For MgO (rock salt), the aim is to locate the share of Mg replaced by Cd at which the density equals 3.591 g/cm³ within 0.200 g/cm³. The runs below were done with MACE-MPA-0 in MACE. Calculations for this entry are available only at 0, 25, 50, 75 and 100 %.

A first calculation at 50 % returns 5.840 g/cm³. The value is too high so far, and with a single data point the direction is not yet known. The second run, at 25 %, comes out at 4.725 g/cm³. That moved toward the target without reaching it. Going further, to 0 %, gives 3.472 g/cm³. The search ends here, since 3.472 g/cm³ at 0 % is within the tolerance. It took three runs. By interpolation, a setting of about 2.4 % would give exactly 3.591 g/cm³.

The runs described above are listed in the table below in the order in which they were made.

| share replaced (%) | density (g/cm³) |
|---|---|
| 50 | 5.840 |
| 25 | 4.725 |
| 0 | 3.472 |